Search among crystals that contain lithium for a target elastic constant C44

This report tracks a search among 15 crystals that contain lithium for an elastic constant C44 of 49.85 GPa within 2.00 GPa, using PET-OMat-S in UPET, one candidate per run.

Earlier calculations give the following volume per atom for the candidates:

| candidate | structure | volume per atom (Å³) |
|---|---|---|
| Li3Cu | Cu3Au type | 15.04 |
| LiInTe2 | P-4m2 | 33.89 |
| LiScCo4Se8 | F-43m | 19.79 |
| LiCu2 | I4/mmm | 12.14 |
| LiAl2HgPd4 | R-3m | 15.38 |
| LiAgSnSb2 | P-4m2 | 28.44 |
| Li2VCo3O8 | R3m | 9.48 |
| LiMgPd2 | Heusler | 14.86 |
| LiAlTe2 | R3m | 30.60 |
| NaLiZr4O8 | F-43m | 13.82 |
| Li8NbO6 | R-3 | 8.90 |
| Li2CrF6 | P4_2/mnm | 10.84 |
| Li2InSb | P4/mmm | 20.54 |
| Li5MoP2N | P4/mmm | 12.52 |
| Li3BiO4 | I-42m | 12.48 |

Among crystals that contain lithium, a larger volume per atom has mostly gone with a lower elastic constant C44 in earlier results, and the choice follows this.

The first calculation, for LiAlTe2, gives 8.06 GPa. Since the value is too low, we pick LiMgPd2, whose volume per atom is smaller at 14.86 Å³. The result is 49.09 GPa. The calculation for LiMgPd2 gives 49.09 GPa, meeting the target. The search ends after two runs.